One of 11 crystals that contain samarium is wanted whose net spin moment per atom is 3.354 μB within 0.090 μB. The net spin moment per atom comes from PBEsol runs in VASP, one crystal per run. For every candidate, the volume per atom is already available from previous calculations and is listed below.

```
candidate  structure  volume per atom (Å³)
CaSm          P4/mmm                  37.7
LaSm          P4/mmm                  33.1
SmCuSn        P6_3mc                  22.4
SmAgO2      P6_3/mmc                  17.1
SmYAu2Bi4       P4mm                  25.6
SmNiPtSi2       I4mm                  16.4
SmScIr4        F-43m                  17.2
SmAuSn        P6_3mc                  24.0
SmFe2Pb2      I4/mmm                  21.7
Sm2CuO4       I4/mmm                  12.6
Sm2CuS4       I4/mmm                  20.1
```

The volume per atom serves as a guide here, since earlier results for crystals that contain samarium show that a larger volume per atom mostly comes with a larger net spin moment per atom.

The first candidate is SmAuSn, with a net spin moment per atom of 1.862 μB.

The result is below the target. We move to a larger volume per atom and take CaSm (37.7 Å³), which gives 3.382 μB.

That is the crystal sought. Search complete after two runs.